For 11 crystals of space group P3m1, the question is which one has an effective electron mass of 0.247 mₑ, give or take 0.020 mₑ. The effective electron mass of each candidate is calculated in turn with r2SCAN in GPAW 26.7.0.

Listed below is the minimum direct gap of the candidates, as found in earlier calculations.

| candidate | minimum direct gap (eV) |
|---|---|
| CaZn2O3 | 1.66 |
| Zr2HfPb3O9 | 3.50 |
| MgCdHgTe3 | 0.79 |
| Si5SnC6 | 2.96 |
| Cd6TeSeS4 | 0.30 |
| Si3CO8 | 5.89 |
| ZnPb2Te2Se | 1.19 |
| MgCdHgS3 | 1.20 |
| CdS | 1.52 |
| Ti2Si3C5 | 1.49 |
| Mg3HgS4 | 1.77 |

Among crystals of space group P3m1, a larger minimum direct gap has mostly gone with a larger effective electron mass in earlier results, and the search uses this as a guide. The first candidate is MgCdHgTe3, and its effective electron mass comes out as 0.079 mₑ. Since the value is below the target, a candidate with a larger minimum direct gap is chosen: Mg3HgS4, at 1.77 eV. Its result is 0.245 mₑ. This crystal is the one that was looked for, found after two runs.